Question for this entry: at which biaxial strain in the (0001) plane does the in-plane stress of CeYCo6B4 (P6/mmm) come to -8.556 GPa (within 1.000 GPa)? I answer it with PBEsol runs in the unnamed code. My runs have to be done at one of -3, -1.5, +1.5 and +3 %.

First setting tried: -1.5 %. Result: -5.612 GPa. The current value is too high, and more stretching needs more tensile stress. That points me to -3 %, which came out at -11.707 GPa. End of search, no setting found. The results for the neighbouring settings -3 % and -1.5 % bracket -8.556 GPa, yet both miss the tolerance. Best is -1.5 %, giving -5.612 GPa. By linear interpolation the target would sit near -2.2 %.